This entry searches 9 crystals of space group Pm-3m for one with a transverse speed of sound of 1.673 km/s, allowing 0.200 km/s. I calculate candidates in turn with MACE-MPA-0, using MACE 0.3.16. Here is the mean atomic mass of each candidate, known beforehand.

| candidate | mean atomic mass (u) |
|---|---|
| Zn3PbTe4 | 114 |
| SnPb3O | 151 |
| HfCr3N4 | 49 |
| Ge4Te3S | 88 |
| ZnNi3C | 51 |
| Ba4Se3S | 102 |
| Zr4C3N | 52 |
| ScAl3N4 | 23 |
| Ti3TaC4 | 47 |

Among crystals of space group Pm-3m, the mean atomic mass and the transverse speed of sound have mostly moved in opposite directions in earlier results: where the mean atomic mass is higher, the transverse speed of sound is usually lower. The search uses this as a guide. First candidate: Ge4Te3S, with a transverse speed of sound of 2.423 km/s. The result is above the target. I turn to a crystal with a higher mean atomic mass, Ba4Se3S (102 u), which gives 2.260 km/s. Too high, so I pick Zn3PbTe4, whose mean atomic mass is higher at 114 u. Its result is 1.690 km/s. This is the crystal that was looked for, so the search ends here.